Calculations with MACE-MPA-0, run in MACE, are used to find the biaxial strain in the (10-10) plane at which Mg2Zn2SeS3 (P3m1) has a volume per atom of 23.24 Å³ to within 0.04 Å³. Runs can be performed only at 0, +0.8, +1.6 and +2.4 %.

A first run at 0 % yields 22.70 Å³. With the result too low and given that stretching a crystal usually gives it more volume, the search moves to +1.6 %: 23.11 Å³. The straight line through the two most recent runs meets the target at about +2.11 %. At +2.4 %, the nearest setting, the result is 23.32 Å³. The search ends without a match. The target of 23.24 Å³ falls between the results for neighbouring settings +1.6 % and +2.4 %, yet both miss the tolerance. +2.4 % comes closest, with 23.32 Å³, and linear interpolation puts the target near +2.10 %.

Each run mentioned above appears in the following table, earliest first.

```json
[
  {"strain (%)": 0, "volume per atom (Å³)": 22.70},
  {"strain (%)": 1.6, "volume per atom (Å³)": 23.11},
  {"strain (%)": 2.4, "volume per atom (Å³)": 23.32}
]
```